The task is set for YS (rock salt). At which pressure does its Fermi velocity come to 9.018 ×10⁵ m/s, within 0.020 ×10⁵ m/s? Calculations with PBEsol in ABINIT are used to answer this. Available settings: 0, 1.5, 3, 4.5 and 6 GPa. No other settings can be run.

First, 3 GPa is tried. It gives 9.274 ×10⁵ m/s. The value is too high. Which way to go cannot be told from one run. A second run at 6 GPa gives 9.503 ×10⁵ m/s.

By a linear estimate, about -0.4 GPa is needed. This is rounded to 0 GPa. There, 9.020 ×10⁵ m/s is obtained. The result is close enough to 9.018 ×10⁵ m/s, and the search is complete.